The mean nearest-neighbour distance of VFe3N (P4/mmm) is to be brought to 2.036 Å, within 0.001 Å, by choosing the biaxial strain in the (110) plane. Calculations use MACE-MPA-0 in MACE. Only the settings -1.5, -1, -0.5 and 0 % are available for calculation.

At -1.5 %, the first run yields 2.031 Å. The last result was too low. The relevant physical fact is that stretching a crystal usually moves its atoms apart. Accordingly, -0.5 % was chosen next. This run gave 2.041 Å. Drawing a straight line through the last two runs gives about -1.00 %. At -1 %, the nearest available setting, the result is 2.036 Å. This is within the tolerance. The search is complete.